At which biaxial strain in the (0001) plane does the density of Mg2Zn2Se3S (P3m1) reach 3.96 g/cm³, within 0.01 g/cm³? I answer this question with PBEsol calculations in VASP 6.6.1. I can only run the calculation at the following settings: -1, -0.5, 0, +0.5 and +1 %.

The first run, at 0 %, gives 3.98 g/cm³. My result is too high at this point. Since stretching a crystal usually lowers its density, the next setting should be +0.5 %. It gives 3.96 g/cm³. That is close enough to the target of 3.96 g/cm³, and I stop after two runs.